Target: an ionisation energy of 4.700 eV for GaSb (wurtzite), within 0.020 eV, set by thickness of a film with (10-10) faces. Runs use r2SCAN in GPAW 26.7.0. Settings other than 3.8, 7.6, 11.4 and 15.2 Å are not available.

Starting at 15.2 Å gives 4.655 eV.

Since the first run, at an extreme setting, came out too low, only the settings on one side remain. Setting 11.4 Å follows and gives 4.695 eV. This meets the target within the tolerance, and no further runs are needed.